The question here is which of 9 crystals of space group Cm has a minimum direct gap of 4.46 eV to within 0.10 eV. We calculate the minimum direct gap candidate by candidate with PBEsol, using SIESTA 5.4.2.

Each candidate's mean nearest-neighbour distance is already available from earlier calculations, and we list these values here.

| candidate | mean nearest-neighbour distance (Å) |
|---|---|
| ScAl3B2N6 | 1.68 |
| MgZnGe2O6 | 1.83 |
| ZrHfTi2O8 | 1.95 |
| GeSnTe2 | 2.93 |
| Si3Ge3SnC | 2.15 |
| ScIn3O6 | 2.08 |
| Mg3Zn2CdO6 | 1.99 |
| SiGeN2O | 1.72 |
| ScIn3B2N6 | 1.78 |

In earlier results for crystals of space group Cm, candidates with a larger mean nearest-neighbour distance mostly had a smaller minimum direct gap, so we let the mean nearest-neighbour distance steer the search. We begin with GeSnTe2, whose minimum direct gap comes out at 0.28 eV. The value lies below the target, so we move to SiGeN2O, whose smaller mean nearest-neighbour distance of 1.72 Å should help. It gives 4.41 eV. This meets the target of 4.46 eV within the tolerance, so the search ends with this crystal.